We search for the biaxial strain in the (001) plane that brings the mean nearest-neighbour distance of ZrHfTi2Mo2N6 (Pm) to 2.0994 Å, with a tolerance of 0.0010 Å. Each run uses PET-OMAD-S in UPET. The calculations can be set up for the following settings and no others: -2, -1, 0, +1 and +2 %.

We start at 0 % and obtain 2.1035 Å. It is known that stretching a crystal usually moves its atoms apart. The value so far is too high, so the next run uses -2 %, with a result of 2.0953 Å. The linear estimate from the last two runs is about -1.0 %. We use the closest setting, -1 %, and get 2.0988 Å. The result lies within the tolerance, and the target of 2.0994 Å is met after three runs.